The task is to determine the share of In replaced by Ga that brings the density of ZnIn2Te4 (I-4) to 5.702 g/cm³, allowing a deviation of 0.006 g/cm³. Each run is a PBEsol calculation in SIESTA. Consider only 0, 25, 50, 75 and 100 %, since runs at any other setting are not possible here.

The run at 100 % returns 5.589 g/cm³. At the outermost setting the value is too low. The remaining candidates all lie on one side, and the next is 75 %. This run gives 5.631 g/cm³. A straight line through the last two runs reaches the target at about 33 %. The nearest available setting is 25 %, which gives 5.700 g/cm³. The target is met at 25 %, where the calculation gives 5.700 g/cm³. This required three runs.